Among 17 crystals that contain tin, we want the one that reaches a mean nearest-neighbour distance of 3.1715 Å, within 0.0500 Å. We compute the mean nearest-neighbour distance with PBE in GPAW, one crystal after another.

We start with what we have, the mean atomic mass of every candidate:

```
candidate    structure  mean atomic mass (u)
MgZnSn2O6           R3                 42.31
BaZrIn3Sn3        P4mm                116.14
SnPb         rock salt                162.95
Cu2AgSn         P2_1/m                 88.42
Si6GeSn           P3m1                 44.98
V6GeSn            Pm-3                 62.12
CuAgSnBi          P3m1                124.78
CsRbCdSnI6          Pm                121.09
BaSn              Cmcm                128.02
SnSiO4        I4_1/amd                 35.13
Ag5PdSn2          Pmm2                110.40
Ag3Sn       Cu3Au type                110.58
HgSnPb4S6        P-3m1                111.70
HfSnO4            R-3m                 60.20
Mo6SnAs           Pm-3                 96.17
Si2Sn            I-4m2                 58.29
Nb3V3GeSn         Pmm2                 77.86
```

For crystals that contain tin, earlier results tell us something useful: when the mean atomic mass is higher, the mean nearest-neighbour distance is mostly larger too. So we let the mean atomic mass steer the search.

We try V6GeSn first and find 2.4196 Å.

That lands too low. We choose CuAgSnBi, which has a higher mean atomic mass of 124.78 u, and get 2.7403 Å.

Since we're below the target, we try SnPb, with its higher mean atomic mass of 162.95 u. It gives 3.1647 Å.

Here we find it: this is the crystal we are after.